## How to search crystals that contain aluminium for a target band gap

Among 11 crystals that contain aluminium, we look for one whose band gap comes to 3.58 eV, allowing 0.10 eV either way. We calculate the band gap with PBE in CP2K, one crystal at a time. The atomic positions and cell shapes come from an earlier relaxation with LDA.

The following table gives the mean atomic mass of each candidate. These values are known before the search begins.

| candidate | mean atomic mass (u) |
|---|---|
| Sr2NbAlO6 (P4/mmm) | 39.11 |
| Al8Co3 (C2/m) | 35.70 |
| TiTaAl4 (P2/m) | 56.12 |
| La2AlFeO6 (P4/mmm) | 45.66 |
| GaAlP2 (P3m1) | 39.66 |
| Al4Sb2AsN (R3m) | 55.05 |
| LaNb2AlO8 (C2) | 39.97 |
| LuScAlN3 (Imm2) | 48.15 |
| Sc2AlGaO6 (R3) | 28.26 |
| Hf2TiAlC4 (Pmmm) | 59.98 |
| LaAlO3 (P3m1) | 42.78 |

Let us use what is already known about crystals that contain aluminium. For these crystals, earlier results show that a higher mean atomic mass mostly comes with a smaller band gap, and this helps us decide which candidate to try. The first candidate is TiTaAl4. Its band gap comes out as 0.00 eV. Since the value is too low, a crystal with a lower mean atomic mass is chosen next. This is Al8Co3, with 35.70 u, and it gives 0.00 eV. Too low, so next comes Sc2AlGaO6 with a lower mean atomic mass of 28.26 u, giving 4.49 eV. The search has now run its course without finding the crystal it was looking for. Based on the results and the rule we followed, the mean atomic mass of that crystal should lie between 28.26 u and 35.70 u. The remaining candidates all lie outside this range. For reference, the closest result was that of Sc2AlGaO6, at 4.49 eV.